The effective hole mass of crystals that contain gallium and the search for a target value

I wanted to find out which of 13 crystals that contain gallium had an effective hole mass of 0.32 mₑ, within 0.02 mₑ. The candidates were calculated one at a time with r2SCAN+D3(BJ) in GPAW. Before these calculations, all structures had been relaxed with r2SCAN. For each candidate, the band gap was known from earlier calculations. The values were as follows.

| candidate | structure | band gap (eV) |
|---|---|---|
| AlGaIn2Sb4 | Cm | 0.38 |
| Al3GaSb2As2 | Amm2 | 0.81 |
| Al2Ga4As3P3 | P3m1 | 1.28 |
| Ga2CdS4 | Ama2 | 1.41 |
| AlGa5N6 | R3 | 2.87 |
| GaIn3Cd2S8 | C2 | 1.38 |
| Ga5As3P2 | Imm2 | 1.52 |
| AlGaIn2N4 | Cm | 1.13 |
| Ga3InCd2S8 | C2 | 1.52 |
| AlGa2In3P6 | Cm | 1.41 |
| Ga2In2SbAsP2 | Pm | 0.35 |
| AlGaIn2P4 | Cm | 1.67 |
| AlGaIn2As4 | Cm | 0.71 |

For crystals that contain gallium, earlier results had shown that a larger band gap mostly went with a larger effective hole mass. The next candidate was chosen with this in mind.

For the first candidate, Ga3InCd2S8, the effective hole mass was 0.62 mₑ. To bring the value down, a candidate with a smaller band gap was needed. The choice was AlGaIn2Sb4, at 0.38 eV, and its result was 0.07 mₑ. A linear estimate based on the last two results gave a band gap of about 0.90 eV. The closest remaining candidate, Al3GaSb2As2 at 0.81 eV, gave 0.18 mₑ. A linear estimate from the last two results placed the target at a band gap of about 1.36 eV. The nearest candidate left was GaIn3Cd2S8 (1.38 eV), which gave 0.56 mₑ. The last two results, joined by a straight line, pointed to a band gap of about 1.02 eV. The next candidate was therefore AlGaIn2N4, with 1.13 eV, and it gave 0.32 mₑ. This identified the crystal that had been sought, so no more candidates were checked.